Searching among crystals that contain sodium for a crystal with a chosen band gap

Among 10 crystals that contain sodium, one with a band gap of 1.64 eV within 0.20 eV is sought. The calculations use PBE in SIESTA, one candidate at a time.

From earlier calculations, formation energy is already known for each candidate:

| candidate | formation energy (eV/atom) |
|---|---|
| Na2ZnSiO4 (Pc) | -2.22 |
| Na2BrCl (R-3m) | -1.87 |
| Na6LiAuS4 (C2/m) | -1.04 |
| Na4RhO4 (I4/m) | -1.26 |
| NaAuF4 (I4/mcm) | -1.78 |
| NaAlSi2O6 (C2/c) | -2.70 |
| NaLiFe4O6 (P-3m1) | -1.41 |
| Na4Cd2CS2 (P4/mmm) | -0.12 |
| NaInTe2 (I4/mcm) | -0.61 |
| NaNbO3 (Cmcm) | -2.57 |

Guiding the choice is a rule from earlier results for crystals that contain sodium: as formation energy rises, band gap mostly falls. The first candidate is NaLiFe4O6, with a band gap of 0.00 eV. Too low. Next is Na2ZnSiO4, whose formation energy of -2.22 eV/atom is lower, with a result of 3.24 eV. Joining the last two results by a straight line gives a formation energy of about -1.82 eV/atom. NaAuF4, with -1.78 eV/atom, is nearest among those left and yields 1.80 eV. The search is complete after three runs, since this crystal meets the target.